For W7Mo (P-4m2), find the strain along [110] under uniaxial stress that gives a volume per atom of 16.332 Å³, within 0.020 Å³. Method r2SCAN, program VASP. Only -3, -1.5, 0, +1.5 and +3 % are available as settings.

Start at -3 %, giving 16.006 Å³. The result so far is too low, and stretching a crystal usually gives it more volume. -1.5 % is therefore next and gives 16.083 Å³.

The last two points, joined by a straight line, give about +3.4 %. Closest available is +3 %, giving 16.326 Å³. This lies within tolerance. No further runs are needed.